**Searching crystals that contain phosphorus for a chosen transverse speed of sound**

The task: find, among 9 crystals that contain phosphorus, a crystal whose transverse speed of sound equals 2.5 km/s to within 0.1 km/s. SevenNet-0 calculations in SevenNet handle one candidate at a time. Each candidate comes with a known mean atomic mass, listed below.

| candidate | structure | mean atomic mass (u) |
|---|---|---|
| Al3In3SbAs3P2 | P31m | 69.5 |
| Ga5SbP2N2 | R3m | 56.0 |
| BaFe2AsP | I4mm | 71.0 |
| Al3In3Sb2As3P | P31m | 77.1 |
| In4Sb2AsP | Pm | 101.1 |
| Co2P | antifluorite | 49.6 |
| Al2PN | P3m1 | 24.7 |
| Al4SbAs2P | P3m1 | 51.3 |
| Ga3InAs2P2 | Fmm2 | 67.0 |

Earlier results on crystals that contain phosphorus guide the search. In that group, crystals whose mean atomic mass is higher mostly have a lower transverse speed of sound.

A first calculation for BaFe2AsP yields 2.3 km/s. The result falls short of the target. Next comes Ga3InAs2P2, whose mean atomic mass is lower at 67.0 u, and it yields 2.4 km/s. That matches the target 2.5 km/s within the tolerance, and the search stops at this crystal after two runs.